You wanted to know what biaxial strain in the (001) plane brings the mean nearest-neighbour distance of Ga2CuAgSe4 (I-4) to 2.4911 Å, give or take 0.0009 Å. I ran SevenNet-l3i5 calculations in SevenNet to find out. We can run at -2, -1, 0, +1 and +2 %, but not at anything in between or beyond those.

The first run, at 0 %, gave 2.4803 Å. So far the value had come out too low. As stretching a crystal usually moves its atoms apart, the sensible next step was +2 %, and that run gave 2.4931 Å. The runs at 0 % and +2 % lie on either side of the target. A run at +1 %, between the two, gave 2.4886 Å. None of the available settings gets within the tolerance. The target of 2.4911 Å sits between the results for +1 % and +2 %, adjacent settings, and the better of them is +2 % with 2.4931 Å. A linear interpolation suggests the target would be reached at about +1.6 %.